Goal: find among 14 silicon-doped crystals one with a substitution energy of 1.96 eV within 0.20 eV. Candidates are calculated one after another using PBE in VASP 6.6.1.

For each candidate, the change in volume per atom is already known from earlier calculations. The values are:

```
candidate   crystal structure                      defect  change in volume (%)
Ga6AsP5                    R3  Si-doped, cell of 24 atoms                 -0.38
GaIn2As2P                P3m1  Si-doped, cell of 24 atoms                 -1.76
Cr2Al                  I4/mmm  Si-doped, cell of 27 atoms                 -1.07
Ca3Hg3As2P                 P3  Si-doped, cell of 27 atoms                 -0.44
PdIrGe                  P-62m  Si-doped, cell of 27 atoms                 -0.62
MgAlGaO4                  R3m  Si-doped, cell of 28 atoms                  4.53
Ag3AsS4                 P-43m  Si-doped, cell of 32 atoms                 -1.27
Li4La2InTl               R-3m  Si-doped, cell of 32 atoms                 -2.32
AlGa2N3                  P3m1  Si-doped, cell of 24 atoms                 -0.57
Li3PO4                 Pmn2_1  Si-doped, cell of 32 atoms                  1.29
NbN                    I4_1md  Si-doped, cell of 36 atoms                  2.98
GaPt                    P2_13  Si-doped, cell of 32 atoms                 -0.46
Ge7C                    P-43m  Si-doped, cell of 32 atoms                  3.01
GaAs              zinc blende  Si-doped, cell of 32 atoms                 -0.34
```

For silicon-doped crystals, earlier results link change in volume per atom and substitution energy. A larger change in volume per atom mostly means a higher substitution energy. The next candidate is chosen on that basis.

1. Starting candidate: Si-doped Ga6AsP5, with 1.35 eV.
2. The value is too low, so the search moves to a larger change in volume per atom. Si-doped GaAs has -0.34 %, and its result is 1.22 eV.
3. The result for Si-doped GaAs moved away from the target, against the rule of thumb. The change in volume per atom is not all that counts. The search goes on. We need a higher value and therefore a larger change in volume per atom. The next candidate, Si-doped Li3PO4 (1.29 %), yields 1.94 eV.

The target was 1.96 eV. This crystal meets it. No further candidates are needed.